**Search over biaxial strain in the (0001) plane for a target density in MgZn4SeS4 (R3m)**

At which biaxial strain in the (0001) plane does the density of MgZn4SeS4 (R3m) come to 3.790 g/cm³, within 0.009 g/cm³? PBEsol calculations in SIESTA 5.4.2 were used to find out. Runs were possible only at -1.2, 0, +1.2 and +2.4 %.

The starting point was 0 %. The result was 3.909 g/cm³. Because stretching a crystal usually lowers its density, and because the value so far was too high, the search continued with +2.4 %. This run gave 3.795 g/cm³. The tolerance was met, and the search ended here.